Among 13 crystals that contain titanium, which one has a formation energy of -1.8475 eV/atom, within 0.1000 eV/atom? Calculations with PBEsol in the unnamed plane-wave code check one candidate at a time. Each candidate has a known mean nearest-neighbour distance from earlier calculations. See the table.

```
candidate,structure,mean nearest-neighbour distance (Å)
Ti4Ni3IrSi4,Pm,2.40
TiCuAgRu,P4mm,2.57
HfTi3Se8,Cm,2.47
ZrTi3Ni4Ge4,P-43m,2.43
TiAl2Ru,F-43m,2.64
TiTaRu2,Heusler,2.68
Ba3Ti2SnO9,P-3m1,2.15
TiCuAg2,P3m1,2.71
TiTaSi3Ge,C222,2.56
BaSr2Ti3O9,P-3m1,2.12
TiNb2N3,C2/m,2.13
TiW7,Im-3m,2.73
Zr3TiN4,Pm-3m,2.24
```

Earlier results for crystals that contain titanium show that a larger mean nearest-neighbour distance mostly goes with a higher formation energy. We use this to choose.

1. The first candidate is TiAl2Ru. Its formation energy comes out as -0.5608 eV/atom.
2. The result is above the target. We pick a crystal with a smaller mean nearest-neighbour distance. This is Ti4Ni3IrSi4, at 2.40 Å. It gives -0.9388 eV/atom.
3. Above the target. The next candidate, Zr3TiN4, has a smaller mean nearest-neighbour distance of 2.24 Å. It gives -1.8750 eV/atom.

This crystal fits. The search stops here.